At what pressure is the density of KLaZr2Se6 (P4/mmm) equal to 5.269 g/cm³, within 0.020 g/cm³? We settle this with r2SCAN calculations in the unnamed plane-wave code. Only the settings 0, 1.5, 3, 4.5 and 6 GPa can actually be computed here.

The first run, at 1.5 GPa, gives 4.986 g/cm³. So far the result is too low. We know that pressure raises the density. That points us to 3 GPa, and this run gives 5.088 g/cm³. A straight line through the last two runs reaches the target at about 5.7 GPa. The nearest available setting is 6 GPa, and it gives 5.275 g/cm³. This is within the tolerance, and no further runs are needed.